A target minimum direct gap among crystals of three elements

We search 15 crystals of three elements for a minimum direct gap of 3.4 eV. The tolerance is 0.2 eV. Candidates are calculated one at a time with r2SCAN0 in VASP 6.6.1. These calculations use structures that were relaxed with HSE06. We already know the mean atomic mass of every candidate. It is listed below:

```
candidate        mean atomic mass (u)
AlWO4 (C2/m)                       46
KNbO3 (P4mm)                       36
Mg5CdS6 (C2/m)                     36
SrHfO3 (I4/mcm)                    63
SrSnO3 (I4/mcm)                    51
CdPb5S6 (C2/m)                    112
ScB3N4 (P-43m)                     17
SrZrN2 (R-3m)                      52
AlAgSe2 (I-42d)                    73
ScGa3N4 (P-43m)                    39
GaCuSe2 (I-42d)                    73
GaCuS2 (I-42d)                     49
TiSiO4 (F-43m)                     23
AlCuO2 (R-3m)                      31
InCuTe2 (I-42d)                   108
```

For crystals of three elements, mean atomic mass and minimum direct gap tend to move in opposite directions. A higher mean atomic mass mostly means a smaller minimum direct gap. This trend steers the search.

1. First candidate: GaCuS2, with a minimum direct gap of 3.1 eV.
2. We are below the target. We pick a crystal with a lower mean atomic mass. That is ScGa3N4, with 39 u, and it gives 4.7 eV.
3. Linear estimate from the last two results: mean atomic mass about 47 u. Closest remaining candidate AlWO4 (46 u) gives 3.4 eV.

This crystal is the one sought. The search took three runs.